### Finding the pressure at which Al (fcc) attains a chosen volume per atom

The aim here is to find at which pressure the volume per atom of Al (fcc) comes to 15.96 Å³, within 0.07 Å³. I answer this with MEAM calculations in LAMMPS 22 Jul 2025. Calculations can be carried out only at the following settings: 0, 3, 6 and 9 GPa.

I began at 0 GPa and obtained 16.54 Å³. It is known that pressure lowers the volume per atom. As my value so far was too high, I moved to 3 GPa, where the calculation gave 15.97 Å³. With this value inside the tolerance, I stopped the search after two runs in total.